Which biaxial strain in the (001) plane gives Ge2CO6 (C2) a strain normal to the plane of −1.304 %, within 0.100 %? We address this with SevenNet-l3i5+D3(BJ) calculations in SevenNet 0.13.0. Calculations are available only at -1.6, -0.8, +0.8 and +1.6 %.

The first run, at −0.8 %, gives 0.637 %.

The current result is too high. It is known that a crystal that is stretched in a plane usually gets thinner across it. This points to +1.6 %, which yields −1.238 %.

The target, −1.304 %, is thus met within the tolerance. In total the search took two runs.